Using VASP 6.6.1 with PBEsol, we search for the biaxial strain in the (010) plane giving HfTiSi2O8 (Pmmm) a density of 6.15 g/cm³, within 0.02 g/cm³. Any run has to use one of -4.5, -3, -1.5 and 0 %.

Starting at 0 %, the calculation yields 5.84 g/cm³. Next comes −3 %, chosen because stretching a crystal usually lowers its density and the value so far is too low. This run gives 6.14 g/cm³. Since this falls within the tolerance, no further run is needed.